At what biaxial strain in the (110) plane does the maximum zone-centre phonon frequency without LO shift of SiGe (zinc blende) reach 444.16 cm⁻¹, within 1.00 cm⁻¹? Calculations with Tersoff in LAMMPS are used to answer this. The available settings are limited to -1.6, -0.8, 0, +0.8 and +1.6 %.

A first calculation at +1.6 % gives 440.49 cm⁻¹.

The first run sat at the limit of the available settings and fell short of the target. The next run, with +0.8 %, gives 443.66 cm⁻¹. The target value 444.16 cm⁻¹ is reached within the tolerance, which ends the search.